What biaxial strain in its plane puts the minimum direct gap of AlI3 (single layer) at 2.56 eV? Within 0.01 eV is good enough. We try settings one by one with PBEsol in ABINIT 10.8.3. One thing to know: the crystal structures came from an earlier relaxation with r2SCAN. Runs are possible at 0, +1, +2 and +3 %. That's the full list.

The first run is at 0 %, and it gives 2.47 eV. The first run used the extreme setting. Its value came out too low. That leaves one direction. We try +2 % and get 2.54 eV. A linear estimate from the last two runs says about +2.6 %. Closest available is +3 %. It gives 2.56 eV. This one is within the tolerance. So we are finished. It took three runs.

Let's put all the runs in one table, first to last.

| strain (%) | minimum direct gap (eV) |
|---|---|
| 0 | 2.47 |
| 2 | 2.54 |
| 3 | 2.56 |